## Selection from crystals that contain iron by formation energy

The aim is to find, among 13 crystals that contain iron, one with a formation energy of -1.734 eV/atom, within 0.060 eV/atom. Candidates are calculated one by one with PBE+D3(BJ) in the unnamed plane-wave code.

From earlier calculations, the volume per atom values are as follows.

| candidate | structure | volume per atom (Å³) |
|---|---|---|
| NbFeSe4 | Cm | 19.617 |
| FeSe2 | Pa-3 | 15.544 |
| Sr2MgFe2Sb2O8 | I4/mmm | 13.389 |
| FeSe2 | Pnnm | 16.092 |
| TaFeSe4 | Cm | 19.722 |
| VFeSe2S2 | P-6m2 | 17.334 |
| Sr2ZnFe2Sb2O8 | I4/mmm | 13.464 |
| FeS | P4/nmm | 15.462 |
| FeCoO4 | P2/m | 10.351 |
| Sr2CdFe2Sb2O8 | I4/mmm | 13.866 |
| Sr2CaFe2Sb2O8 | I4/mmm | 13.812 |
| FeSe2 | P6_3/mmc | 18.213 |
| FeSe2 | CdI2 type | 17.782 |

Among crystals that contain iron, a larger volume per atom mostly goes with a higher formation energy, according to earlier results. The search uses this.

First calculated: TaFeSe4, at -0.557 eV/atom. Too high. The next choice is Sr2CdFe2Sb2O8, whose volume per atom is smaller at 13.866 Å³. It yields -1.539 eV/atom. From the last two points, a linear estimate points to a volume per atom of roughly 12.703 Å³. Sr2MgFe2Sb2O8, with 13.389 Å³, is the nearest candidate left. Its result is -1.759 eV/atom. This is the crystal sought, and the search ends.